Search among crystals that contain lithium by band gap

Which of 8 crystals that contain lithium has a band gap of 4.276 eV, within 0.100 eV? The band gap is calculated for one candidate at a time with PBE in CP2K. The crystal structures were relaxed with LDA before these calculations. Already available for all candidates is the mean atomic mass, listed here.

| candidate | structure | mean atomic mass (u) |
|---|---|---|
| Li8TiO6 | P6_3cm | 13 |
| NaLiTaNbO6 | R3 | 40 |
| Li5Br2Cl3 | R-3m | 30 |
| LiNbO3 | R3c | 30 |
| Li2Zn3Te4 | P-43m | 80 |
| Li8GeO6 | P6_3cm | 15 |
| Li4TeSeO6 | P1 | 28 |
| LiPSe2 | Cm | 49 |

In earlier results for crystals that contain lithium, those with a higher mean atomic mass were mostly the ones with a smaller band gap. This is used to pick the next candidate.

1. The search begins with LiNbO3, which gives 3.495 eV.
2. Too low. Moving to a lower mean atomic mass, the next choice is Li8GeO6 (15 u), which yields 3.986 eV.
3. This is too low, so a crystal with a lower mean atomic mass comes next: Li8TiO6, whose mean atomic mass is 13 u. It gives 4.318 eV.

That is close enough to 4.276 eV, so the search stops after three runs.